Which of 11 films that contain aluminium has an electron affinity of 3.3 eV, within 0.1 eV? The electron affinity is calculated with PBE in Quantum ESPRESSO 7.5, one candidate at a time.

For each candidate, the mean nearest-neighbour distance is known from earlier calculations:

| candidate | crystal structure | film | mean nearest-neighbour distance (Å) |
|---|---|---|---|
| AlIn4P5(100) | I-4 | 18.5 Å | 2.489 |
| AlGaIn2N4(11-20) | P3m1 | 5.1 Å | 1.966 |
| LaScAl2O6(100) | Imm2 | 8.0 Å | 1.963 |
| AlInP2(11-20) | R3m | 6.1 Å | 2.403 |
| Al4N3F3(100) | C2 | 8.2 Å | 1.858 |
| YAlO3(11-20) | R-3c | 10.6 Å | 1.952 |
| AlPO4(100) | I-4 | 5.1 Å | 1.586 |
| Al2SbP(11-20) | R3m | 8.3 Å | 2.440 |
| SrAl2Si2(10-11) | P-3m1 | 6.5 Å | 2.585 |
| GaAlN2(010) | Pmc2_1 | 16.5 Å | 1.895 |
| Al2Ga2InAs5(010) | Cm | 6.2 Å | 2.492 |

Earlier results for films that contain aluminium show that those with a larger mean nearest-neighbour distance mostly have a larger electron affinity. This trend guides the choice of candidates, and it applies only to films that contain aluminium.

Starting with AlGaIn2N4(11-20), the calculated electron affinity is 4.6 eV. This is too high, so a crystal with a smaller mean nearest-neighbour distance is next: AlPO4(100), with 1.586 Å. It gives 2.7 eV. This is too low, so a crystal with a larger mean nearest-neighbour distance is next: Al4N3F3(100), with 1.858 Å. It gives 2.6 eV. Al4N3F3(100) does not follow the rule of thumb, and the mean nearest-neighbour distance evidently is not all that matters. The search goes on. The next candidate, LaScAl2O6(100), has a larger mean nearest-neighbour distance of 1.963 Å and gives 3.2 eV. This matches the target of 3.3 eV within the tolerance, so the crystal is the one looked for.